Goal: a minimum direct gap of 1.290 eV, within 0.040 eV, among 8 sheets that contain sulfur. Candidates are calculated singly with PBEsol in GPAW. Previous calculations supply the mean nearest-neighbour distance for all candidates. They are collected in the following table.

```
candidate   mean nearest-neighbour distance (Å)
InBi2SbS6                                 2.664
CdSnBi2S6                                 2.553
CdSnP2S6                                  2.189
Al6TeSe3S2                                2.416
SnS                                       2.556
AlPS4                                     2.109
CdSnAs2S6                                 2.303
CdSnSb2S6                                 2.447
```

For sheets that contain sulfur, earlier results link mean nearest-neighbour distance and minimum direct gap: where the mean nearest-neighbour distance is larger, the minimum direct gap is mostly smaller. This trend guides the choice.

For the first candidate, Al6TeSe3S2, the result is 1.944 eV. This is too high, so the next candidate has a larger mean nearest-neighbour distance: InBi2SbS6, at 2.664 Å. It gives 1.290 eV. The match is within the tolerance, so the search over crystals is complete.